Calculations with MACE-MPA-0 in MACE 0.3.16 are used to find which of 11 crystals of space group Fd-3m that contain silicon has a lattice parameter a of 10.736 Å, within 0.100 Å. They are made for one candidate at a time.

For every candidate the mean atomic mass is already known, and the table below lists it.

| candidate | mean atomic mass (u) |
|---|---|
| Si3N4 | 20.0 |
| Si3Sb4 | 81.6 |
| SiO2 | 20.0 |
| Si3As4 | 54.8 |
| Si2Bi2O7 | 53.3 |
| Lu2Si2O7 | 47.1 |
| FeCoSi4 | 37.9 |
| Zn3Ni2Si | 56.9 |
| Si3P4 | 29.7 |
| Mn3Ni2Si | 51.7 |
| Ta3Ni2Si | 114.7 |

The choice is guided by what earlier results show for crystals of space group Fd-3m that contain silicon: a higher mean atomic mass usually comes with a larger lattice parameter a.

For Si2Bi2O7, the first candidate, the calculation gives a lattice parameter a of 9.943 Å. This is too low, so the next candidate should have a higher mean atomic mass: Si3Sb4, with a mean atomic mass of 81.6 u. It gives 11.436 Å. This is too high, so the next candidate should have a lower mean atomic mass: Zn3Ni2Si, with a mean atomic mass of 56.9 u. It gives 10.713 Å. This crystal satisfies the search, which ends here after three runs.